The aim is to find, among 10 crystals that contain antimony, one with a formation energy of -2.27 eV/atom, within 0.08 eV/atom. Candidates are calculated one by one with revPBE in SIESTA.

The table lists the mean nearest-neighbour distance of every candidate, taken from earlier calculations.

| candidate | mean nearest-neighbour distance (Å) |
|---|---|
| GaAlSb2 (P3m1) | 2.720 |
| Ba2VSbO6 (Pm) | 2.044 |
| Sr2VSbO6 (Pm) | 2.018 |
| Na2AgSbO4 (P-6m2) | 2.151 |
| LaCuSbO (P4/nmm) | 2.547 |
| TaNbSb2 (Imm2) | 2.828 |
| ScGeSbTe4 (Cmme) | 3.015 |
| ScGeSbTe4 (Cccm) | 3.003 |
| Nb3Sb (Pm-3n) | 2.744 |
| SrAg4Sb2 (R-3m) | 2.971 |

Trend from earlier results, limited to crystals that contain antimony: larger mean nearest-neighbour distance, mostly higher formation energy. Candidates are picked accordingly.

1. Starting with LaCuSbO gives a formation energy of -1.59 eV/atom.
2. The value is above the target, so Na2AgSbO4 comes next. Its mean nearest-neighbour distance, 2.151 Å, is smaller, and its result is -0.89 eV/atom.
3. The result for Na2AgSbO4 lies further from the target, although the mean nearest-neighbour distance suggested otherwise. The search continues with this in mind. Since the value is above the target, a candidate with a smaller mean nearest-neighbour distance follows: Sr2VSbO6, at 2.018 Å. Result: -2.30 eV/atom.

The target value -2.27 eV/atom is met by this crystal, and the search stops.